**Tuning the uniaxial stress of Li2TaNbO6 (R-3) by strain along [11-20] under uniaxial stress**

For Li2TaNbO6 (R-3), the strain along [11-20] under uniaxial stress is adjusted until the calculated uniaxial stress lies within 0.20 GPa of 2.30 GPa. All runs use PBEsol in VASP 6.6.1. Runs can be performed at -1, -0.5, +0.5 and +1 %, and at no other setting.

Starting at −1 %, the result is −2.21 GPa. It is known that more stretching needs more tensile stress. With the present value too low, the next run uses +0.5 % and gives 1.10 GPa. A straight line through the last two runs reaches the target at about +1.04 %. The nearest available setting is +1 %, which gives 2.19 GPa. The tolerance is met, and no further runs are needed. The search took three runs.